Runs with LDA (VWN) in FLEUR are made on 13 crystals of space group P-3m1 that contain oxygen, one candidate at a time, to find one with a band gap of 1.03 eV to within 0.10 eV. The geometries used here come from an earlier relaxation with PBEsol. For guidance, the known mean atomic mass of each candidate:

\begin{tabular}{lr}
\hline
candidate & mean atomic mass (u) \\
\hline
Mg3SeO2 & 30.65 \\
ScGaCu2O4 & 38.22 \\
CdCu2SnO4 & 52.78 \\
GaInCu2O4 & 46.95 \\
La2O3 & 65.16 \\
La2SO2 & 68.38 \\
Mg6SeSO4 & 26.74 \\
Mg3SO2 & 22.83 \\
AlInCu2O4 & 41.61 \\
AlGaCu2O4 & 35.97 \\
Hf2TiO6 & 55.65 \\
LuGa2InO6 & 52.52 \\
YGa2InO6 & 43.92 \\
\hline
\end{tabular}

As a guide: in earlier results for crystals of space group P-3m1 that contain oxygen, a higher mean atomic mass usually came with a larger band gap. First up is Mg6SeSO4, which gives 0.00 eV. Since that is too low, ScGaCu2O4 is run next for its higher mean atomic mass (38.22 u). It gives 1.07 eV. That is the one. Two runs in all.